To find out which strain along [100] under uniaxial stress gives BPO4 (I222) a band gap of 5.969 eV, within 0.030 eV, we carry out a series of PBE+D3(BJ) calculations in VASP. Calculations are available only at the following settings: -1.5, 0, +1.5 and +3 %.

The first run, at +1.5 %, gives 5.813 eV.

The value is below the target, but a single run does not show the direction, so we try +3 % next and obtain 5.613 eV.

From a linear estimate based on the last two runs, the target should be reached near +0.3 %. The closest setting we can use is 0 %, and it yields 5.968 eV.

With that, the target is met within the tolerance, and the search ends.